**Identification of a crystal with a given ionisation energy among films that contain lead**

The aim was to identify, among 9 films that contain lead, a crystal whose ionisation energy equals 3.738 eV to within 0.100 eV. Calculations at the PBE level were run with VASP 6.6.1 for one candidate at a time.

For each candidate, the band gap was determined in earlier calculations. These values are listed in the following table.

```
candidate            crystal structure                    film  band gap (eV)
Sn4PbSe5(100)                   I4/mmm                   4.3 Å          1.241
Sr3Ca2PbCl12(11-20)                  –  8 Å, Ca at the surface          3.977
YTaPb2O6(010)                     Amm2                   6.2 Å          3.303
WPbO4(001)                      I4_1/a                  12.2 Å          3.269
SiPbC2(11-20)                      R3m                   6.8 Å          0.182
Cs2PbCl6(111)                    Fm-3m                   6.3 Å          1.642
Sn2Pb3SeS4(11-20)                  R3m                   6.4 Å          0.522
SnPbTeS(11-20)                     R3m                   6.6 Å          0.456
MgPbSeS(11-20)                     R3m                   6.1 Å          0.816
```

Since, for films that contain lead, a larger band gap has mostly been accompanied by a higher ionisation energy in earlier results, candidates are chosen with this in view.

Sr3Ca2PbCl12(11-20) was calculated first, yielding an ionisation energy of 6.119 eV.

The value exceeds the target. Accordingly, Sn4PbSe5(100), whose band gap is smaller at 1.241 eV, was calculated next and yielded 4.760 eV.

Since the last result was too high, a candidate with a smaller band gap was taken. For SiPbC2(11-20) (0.182 eV), 3.804 eV was obtained.

The target of 3.738 eV is thus met within the tolerance, and the search is concluded after three runs.